At which strain along [110] under uniaxial stress does the mean nearest-neighbour distance of GeSn (I-4m2) reach 2.849 Å, to within 0.002 Å? We answer this with PET-OMAD-S calculations in UPET. Keep in mind that runs can be done only at 0, +1.2, +2.4 and +3.6 %.

The first run, at +1.2 %, gives 2.838 Å. So far the result is too low, and stretching a crystal usually moves its atoms apart. That points to +2.4 % as the next setting. It gives 2.849 Å. This is within the tolerance, so the search ends here.